Here the target is an ionisation energy of 5.47 eV for BeSiAs2 (I-42d), within 0.02 eV, and the quantity we vary is the thickness of a film with (110) faces. Calculations are done with LAK in VASP. The crystal structures had been relaxed with r2SCAN before these calculations. Keep in mind that calculations are available only at 3.8, 7.5, 11.3 and 15.1 Å, so the answer has to be one of these settings.

A first run at 11.3 Å gives 5.50 eV.

The value is above the target. With only one point we cannot yet tell the direction, so we try 15.1 Å, which gives 5.46 eV.

That is close enough to the target of 5.47 eV, and the search ends after two runs.